**The biaxial strain in the (001) plane that gives MgZnS2 (Cm) a chosen minimum direct gap**

This entry finds the biaxial strain in the (001) plane at which the minimum direct gap of MgZnS2 (Cm) reaches 2.64 eV, within 0.01 eV. Calculations with PBE in GPAW supply each value. The crystal structures come from an earlier relaxation with a different method, r2SCAN. Runs are possible at -1.2, 0, +1.2 and +2.4 % only.

The first run, at 0 %, gives 2.77 eV. That exceeds the target. To learn which way to go, a second run at +1.2 % follows and returns 2.64 eV. The value falls within the tolerance of the target, which ends the search.